AlAgSe2 (I-42d): finding the pressure that gives a wanted density

The question is which pressure gives AlAgSe2 (I-42d) a density of 5.28 g/cm³, within 0.02 g/cm³. It was answered by calculations with PBE in VASP. Calculations are available only at the following settings: 0, 1.5, 3 and 6 GPa.

A first calculation at 0 GPa yields 4.81 g/cm³. The value so far is too low. Since pressure raises the density, the next setting to try is 1.5 GPa, which gives 4.94 g/cm³. A straight line through the last two runs reaches the target at about 5.4 GPa. The nearest available setting is 6 GPa, which gives 5.27 g/cm³. That is close enough to the target of 5.28 g/cm³, and the search ends.